We want to find the biaxial strain in its plane at which Zr4Se3S5 (single layer) has an electron affinity of 5.187 eV, to within 0.006 eV. The calculations are done with PBEsol in GPAW. No settings other than 0, +0.8, +1.6 and +3.2 % can be used for a run.

Run 1 is made at +0.8 %. Result: 5.282 eV. This is too high, and one point alone does not tell us which way to move. The second run, at 0 %, gives 5.314 eV.

A straight line through the two latest points gives about +3.17 %. We run the nearest available setting, +3.2 %, and get 5.187 eV. That is close enough to the target, and no further run is needed.